# Search over pressure for a target minimum direct gap of TiSiSn2O8 (P3m1)

The target is a minimum direct gap of 3.13 eV for TiSiSn2O8 (P3m1), with a tolerance of 0.02 eV. The setting varied is pressure, and each point is calculated with PBEsol in the unnamed plane-wave code. Calculations are available only at 0, 1, 2, 3 and 4 GPa.

The search begins at 0 GPa, with a result of 3.04 eV. Since the first run, at the extreme setting, came out too low, the search can only move in one direction. 2 GPa comes next and gives 3.21 eV. A straight line through the two latest results crosses the target at roughly 1.1 GPa. With 1 GPa as the nearest available setting, the run gives 3.13 eV. That matches the target of 3.13 eV within the tolerance, and the search stops here.

The table gives every run in the order of execution.

| pressure (GPa) | minimum direct gap (eV) |
|---|---|
| 0 | 3.04 |
| 2 | 3.21 |
| 1 | 3.13 |